At what pressure does the lattice parameter a of Na3PS4 (P-42_1c) come to 6.58 Å, within 0.02 Å? I answered this with PBEsol calculations in SIESTA. In practice, runs were possible at the following settings and no others: 0, 1.5, 3 and 6 GPa.

At 0 GPa, the first calculation gives 6.90 Å. It is known that pressure usually shortens the lattice parameters. As the result up to this point was too high, this pointed towards 3 GPa, which gave 6.71 Å. The last two runs, joined by a straight line, point to about 5.1 GPa. At 6 GPa, the closest setting to that, the value is 6.58 Å. Since this is within the tolerance, the search stopped at this point, having taken three runs.